Here the target is a density of 10.27 g/cm³ for Pd2Pt2Si3Ge (Pm), within 0.02 g/cm³, and the quantity we vary is the biaxial strain in the (001) plane. Calculations are done with PBEsol in VASP 6.6.1. Keep in mind that calculations are available only at -2, -1, 0, +1 and +2 %, so the answer has to be one of these settings.

A first run at +1 % gives 10.37 g/cm³. So far the result is too high. Recall that stretching a crystal usually lowers its density. Following that, we try +2 % next and obtain 10.27 g/cm³. This meets the target of 10.27 g/cm³ within the tolerance, so no further runs are needed.